Locating the pressure at which Ba2HfO4 (I4/mmm) attains a given density

For Ba2HfO4 (I4/mmm), the question is which pressure brings the density to 7.79 g/cm³, within 0.03 g/cm³. This is answered by calculations with MACE-MPA-0 in MACE. Runs are limited to 0, 4, 8 and 12 GPa, and no intermediate settings are available.

At 8 GPa, the starting point, the result is 7.60 g/cm³. Physically, pressure raises the density. As the value so far is too low, the next run was made with 12 GPa, which yields 7.80 g/cm³. This lies within the tolerance, and the search is complete after two runs in total. An interpolation between the runs places the exact value of 7.79 g/cm³ at about 11.80 GPa.